This entry seeks, among 13 crystals of four elements, one with a density of 5.679 g/cm³, within 0.100 g/cm³. The density is calculated for one candidate at a time with PBEsol in VASP. Known values of mean atomic mass for all candidates are listed below.

\begin{tabular}{lrr}
\hline
candidate & structure & mean atomic mass (u) \\
\hline
SiSnPbC & P3m1 & 92 \\
Li2CdSnSe4 & I-42m & 70 \\
La2CoSiO6 & P4/mmm & 46 \\
CaNbVO6 & Cm & 31 \\
SrNiWAs2 & I-4m2 & 96 \\
LaNbPb2O6 & Fm-3m & 74 \\
LaScNb2O8 & I-4 & 41 \\
AlGa2As2N & Pm & 55 \\
Mn2AlAgO4 & I-42m & 39 \\
Mg3Pb3SeS5 & P3m1 & 78 \\
AlGaAg2Te4 & Pc & 103 \\
CoNiPdPt & Pm & 105 \\
YAlGa2N4 & R3m & 39 \\
\hline
\end{tabular}

The choice is guided by earlier results for crystals of four elements: those with a higher mean atomic mass mostly have a higher density.

A first calculation, for La2CoSiO6, yields 7.134 g/cm³. Too high a value calls for a lower mean atomic mass. The candidate Mn2AlAgO4, with 39 u, is calculated next and gives 5.050 g/cm³. On a straight line through the previous two results, the target falls at a mean atomic mass of about 41 u. Next is LaScNb2O8 (41 u), giving 5.628 g/cm³. This crystal matches the target of 5.679 g/cm³ and is the one that was looked for. The search ends after three runs.